This entry documents a search among 10 crystals of space group I-4m2 for an elastic constant C11 of 282 GPa (tolerance 10 GPa), evaluating candidates individually with MACE-MPA-0 in MACE 0.3.16. Values of volume per atom from earlier calculations are available for all candidates and are shown here.

```
candidate   volume per atom (Å³)
VMnN                       9.880
ZrHfSi2O8                 11.177
Al3Ga4As6P                23.099
ZrHfO4                    14.634
AlIn2Sb2P                 30.574
Ge5Sn2Pb3                 30.665
GaIn2AsP2                 25.575
LuTaO4                    14.453
Ta2Mo2CN                  12.695
GaIn2Bi2P                 32.673
```

Earlier results for crystals of space group I-4m2 show that those with a larger volume per atom mostly have a lower elastic constant C11. This guides the choice of the next candidate.

GaIn2Bi2P is taken first. Its elastic constant C11 comes out as 64 GPa. Since the result is below target, Al3Ga4As6P is chosen for its smaller volume per atom of 23.099 Å³. It gives 133 GPa. Too low, so the search moves to a smaller volume per atom. LuTaO4, with 14.453 Å³, gives 327 GPa. On a straight line through the last two points, the target corresponds to a volume per atom of approximately 16.459 Å³. The nearest remaining crystal, ZrHfO4 (14.634 Å³), gives 279 GPa. As the result falls within the tolerance, this crystal is the one the search was for.